Which of 10 crystals that contain boron has a band gap of 0.645 eV, within 0.100 eV? We calculate the band gap one candidate at a time with rMS-RPBEl in VASP 6.6.1. The table below gives the formation energy of each candidate, taken from earlier calculations.

| candidate | formation energy (eV/atom) |
|---|---|
| AgBS2 (I-42d) | −0.16 |
| Ga3InBBi5 (R3m) | 0.26 |
| LiBS2 (I-42d) | −0.78 |
| AlBN2 (P3m1) | −0.82 |
| In2BP3 (Imm2) | −0.06 |
| Ga3InBSb5 (R3m) | 0.09 |
| Al2BP3 (Imm2) | −0.43 |
| InBN2 (P3m1) | 0.34 |
| Ga2BP3 (Imm2) | −0.29 |
| LiAgB2S4 (I-4) | −0.47 |

Among crystals that contain boron, a higher formation energy has mostly gone with a smaller band gap in earlier results, which helped direct the search.

The first candidate is Ga3InBSb5, whose band gap comes out as 0.000 eV.

The value falls short of the target, so the next candidate has a lower formation energy. This is In2BP3, with −0.06 eV/atom, and it gives 0.579 eV.

This is the crystal that was sought, and the search ends here.